# A target minimum direct gap among crystals that contain germanium

This search covers 11 crystals that contain germanium. The goal is a minimum direct gap of 1.72 eV, within 0.05 eV. Each candidate is calculated in turn with LDA (VWN) in FLEUR MaX-R8.1. The structures used here come from an earlier relaxation with r2SCAN+rVV10.

Below is the mean atomic mass of each candidate, known before the search.

| candidate | structure | mean atomic mass (u) |
|---|---|---|
| GeO | P4/nmm | 44.3 |
| CdGeO2 | P4/nmm | 54.3 |
| GeSnTeSe | Pm | 99.5 |
| Ge2P2Te5 | P-3m1 | 93.9 |
| Ge3SnTeSe3 | Pm | 87.6 |
| Ge2Sb2Te5 | P-3m1 | 114.1 |
| CdGeO2 | P4mm | 54.3 |
| GeBi2Se4 | R3m | 115.2 |
| Ge2Bi2Te5 | P-3m1 | 133.5 |
| Ge3Te2Se | P3m1 | 92.0 |
| Ge4Se3S | Pm | 69.9 |

Candidates are chosen with one trend in mind. In earlier results for crystals that contain germanium, those with a higher mean atomic mass mostly show a smaller minimum direct gap. The search starts with Ge4Se3S. The result is 0.87 eV. This is too low. So a crystal with a lower mean atomic mass is next: CdGeO2 (P4/nmm), with 54.3 u. It gives 1.70 eV. The search is complete after two runs. This crystal meets the target.